My aim was to find the share of Al replaced by In for which the volume per atom of AlN (wurtzite) comes to 13.45 Å³ with an accuracy of 0.30 Å³. I did this with PBE in VASP 6.6.1. The settings available to me were 0, 25, 50, 75 and 100 %, and no others.

My first run, at 25 %, gave 11.90 Å³. The value was below the target, but with only one run I did not know in which direction to change the setting. I therefore tried 0 % next and got 10.63 Å³. The straight line through the two most recent points meets the target at about 56 %, so I chose 50 % as the nearest possible setting. This gave 13.26 Å³. That is close enough to the target of 13.45 Å³, and the search ended after three runs.